### Search over biaxial strain in the (0001) plane for a target maximum atomic spin moment of ZrV2Se5S (P3m1)

Target: a maximum atomic spin moment of 1.011 μB (within 0.030 μB) for ZrV2Se5S (P3m1). The biaxial strain in the (0001) plane is varied and each setting is calculated with PBE+D3(BJ) in GPAW 26.7.0. The answer is limited to the computed settings, which are -3.6, -2.4, -1.2 and 0 %.

A first calculation at -3.6 % yields 0.681 μB. A value below the target at the end of the range leaves only one direction open. The run with -2.4 % comes next and gives 0.778 μB. By linear estimate from the last two runs, the target lies near +0.5 %. The run at 0 %, the closest setting available, gives 1.064 μB. The results at -2.4 % and 0 % enclose the target, so the search continues at -1.2 %, with 0.921 μB. The search ends without a setting that satisfies the tolerance. The results for the neighbours -1.2 % and 0 % lie on either side of 1.011 μB. The better of the two is 0 %, at 1.064 μB. Linear interpolation between them suggests a setting of about -0.4 %.